### Choosing the strain along [100] under uniaxial stress that gives Cu2SiS3 (Cmc2_1) a wanted maximum zone-centre phonon frequency without LO shift

The task is to find the strain along [100] under uniaxial stress that gives Cu2SiS3 (Cmc2_1) a maximum zone-centre phonon frequency without LO shift of 549.46 cm⁻¹. The result may differ from the target by 0.80 cm⁻¹. Each run uses r2SCAN in the unnamed code. The only settings that can be computed are -2, -1, 0, +1 and +2 %.

A first calculation at 0 % yields 553.50 cm⁻¹. The result is above the target. A single run gives no direction. So a second run follows at +1 %, and it gives 549.51 cm⁻¹. That meets the target of 549.46 cm⁻¹. No further runs are needed.